Search over the biaxial strain in the (001) plane for a target in-plane stress in SrCa2F6 (I4/mmm)

We determine the biaxial strain in the (001) plane at which the in-plane stress of SrCa2F6 (I4/mmm) reaches 1.6 GPa within 0.3 GPa, using PBE calculations in VASP. Calculations are available only at the following settings: -2, -1, +1 and +2 %.

Starting at −2 %, the calculation returns −3.3 GPa.

It is known that more stretching needs more tensile stress. As the value so far is too low, the search moves to +1 %, which gives 1.5 GPa.

The target of 1.6 GPa is thus reached within tolerance after two runs.